This search looks among 8 crystals with the half-Heusler structure for one whose transverse speed of sound equals 2.441 km/s, within 0.030 km/s. Candidates are calculated one after the other with MACE-MPA-0+D3(BJ) in MACE. The mean atomic mass of each candidate is already known and is listed below.

| candidate | mean atomic mass (u) |
|---|---|
| TaFeSb | 119.52 |
| ZrPdSn | 105.45 |
| ZrNiSn | 89.54 |
| TiNiSn | 75.09 |
| TiNiGe | 59.73 |
| ZrPtSn | 135.00 |
| ZrNiGe | 74.18 |
| TiNiSi | 44.88 |

In earlier results for crystals with the half-Heusler structure, the transverse speed of sound mostly falls as the mean atomic mass rises, so that a higher mean atomic mass goes with a lower transverse speed of sound. The candidates are chosen accordingly.

The first calculation is for ZrPtSn. Its transverse speed of sound comes out as 2.297 km/s. Because the value is too low, the search turns to TaFeSb, which has a lower mean atomic mass (119.52 u). The calculation gives 2.444 km/s. With this result inside the tolerance, the crystal is identified, and the workflow stops after two runs.